## Tuning the mean nearest-neighbour distance of Zn4TeSe3 (Amm2) by share of Se replaced by S

To determine the share of Se replaced by S that gives Zn4TeSe3 (Amm2) a mean nearest-neighbour distance of 2.403 Å (within 0.005 Å), I performed calculations with PET-MAD-S 1.6 in UPET. The available data are limited to the settings 0, 33.3, 66.7 and 100 %.

A first calculation at 100 % yields 2.377 Å.

I began at one end of the range of settings, and the result there was too low. All remaining candidates lie on the opposite side, so the second run uses 66.7 %. It gives 2.404 Å. This meets the target of 2.403 Å within the tolerance, which concludes the search.